The minimum direct gap of S (P3_121) is to be brought to 1.948 eV, within 0.020 eV, by adjusting the biaxial strain in the (11-20) plane. All runs use PBE+D4 in CP2K 2026.2. The admissible settings are limited to 0, +0.8, +1.6 and +2.4 %.

A first calculation is made at +0.8 %, with the result 1.819 eV. This is too low. As a single run does not show which direction to take, a second run is made at +1.6 %. It gives 1.705 eV.

A straight line through the last two runs reaches the target at about -0.11 %. The nearest available setting, 0 %, gives 1.937 eV. This meets the target within the tolerance. The search concludes after three runs.